How to set the strain along [0001] under uniaxial stress so that Al5GaN6 (P3m1) reaches a chosen minimum direct gap

The question is at which strain along [0001] under uniaxial stress the minimum direct gap of Al5GaN6 (P3m1) reaches 3.515 eV, within 0.020 eV. I answered it with PBEsol calculations in VASP 6.6.1. The settings available are -1.2, 0, +1.2 and +2.4 %. No other values can be run.

The first run, at 0 %, gives 3.419 eV. This falls short of the target. To find out which way to move, the next run is at +1.2 %, and it comes out at 3.300 eV. Fitting a straight line to the last two runs suggests -1.0 %. The closest setting on offer is -1.2 %, and the result is 3.526 eV. That is within the tolerance, so the search stops here.